PBEsol calculations with ABINIT 10.8.3 locate the share of Si replaced by Ge giving Si3SnO8 (C2/m) a mean nearest-neighbour distance of 1.807 Å (tolerance 0.001 Å). Calculations are available only at 0, 33.3, 66.7 and 100 %.

Starting at 0 % gives 1.804 Å.

An end setting was tried first, and its result fell below the target. Settings on one side are left, so 33.3 % is run next, yielding 1.807 Å. With this result within tolerance, the search for 1.807 Å ends.